### The minimum direct gap of crystals that contain gallium and how to select by it

The task is to pick from 17 crystals that contain gallium the one whose minimum direct gap comes within 0.080 eV of 2.228 eV. Calculations with PW91 in SIESTA are run for one candidate at a time. The calculations were done on structures relaxed beforehand with a separate method, PBEsol. The mean atomic mass is already known for every candidate and is listed in the table below.

\begin{tabular}{lrr}
\hline
candidate & structure & mean atomic mass (u) \\
\hline
Sc2GaInO6 & P-3m1 & 37.0 \\
AlGa2As3 & P3m1 & 65.2 \\
Al5GaAs6 & P3m1 & 54.5 \\
GaAlN2 & Pm & 31.2 \\
AlGaB2N4 & Amm2 & 21.8 \\
AlGa2P2N & Imm2 & 40.4 \\
GaIn2P3 & Imm2 & 65.4 \\
AlGa2AsP2 & P3m1 & 50.5 \\
Ga2CdTe4 & I-4 & 108.9 \\
GaInN2 & Pmc2\_1 & 53.1 \\
Ga3SbAs2 & C2 & 80.1 \\
Y2ScGaN4 & Cm & 43.6 \\
GaCuSe2 & I-42d & 72.8 \\
GaB2PN2 & Cm & 25.1 \\
Al2GaInSe6 & R3 & 71.2 \\
Al2GaAs3 & Imm2 & 58.1 \\
GaAlN2 & P2/m & 31.2 \\
\hline
\end{tabular}

Earlier results for crystals that contain gallium show that mean atomic mass and minimum direct gap mostly move in opposite directions, so that a higher mean atomic mass tends to go with a smaller value of minimum direct gap. We use this to guide the choice among the candidates.

We start with AlGa2P2N, for which the calculation gives 0.433 eV. We are below the target and therefore move to a lower mean atomic mass. For AlGaB2N4, at 21.8 u, we find 3.280 eV. The value lies above the target, so the next candidate should have a higher mean atomic mass. We take Sc2GaInO6, with 37.0 u, and obtain 2.215 eV. This is the crystal we were looking for, and it took three runs to find it.